How the pressure is chosen to give Si5Ge2C3 (Imm2) a wanted volume per atom

For Si5Ge2C3 (Imm2), a volume per atom of 13.9 Å³ is wanted, with a tolerance of 0.1 Å³. The pressure is changed from run to run, and the volume per atom is calculated each time with PET-MAD-S 1.6 in UPET. Runs are restricted to a fixed set of settings, namely 0, 1.5, 3 and 6 GPa.

The first run is made at 0 GPa, and a value of 14.6 Å³ is obtained.

So far the result is too high. It is known that pressure lowers the volume per atom. Accordingly, 3 GPa is tried next, and 14.2 Å³ is obtained.

A linear estimate from the last two runs puts the target at about 5.2 GPa. Since the nearest setting that can be used is 6 GPa, the next run is made there. It gives 13.9 Å³.

The result is close enough to the target, 13.9 Å³, and no further runs are needed. In total, three runs were made.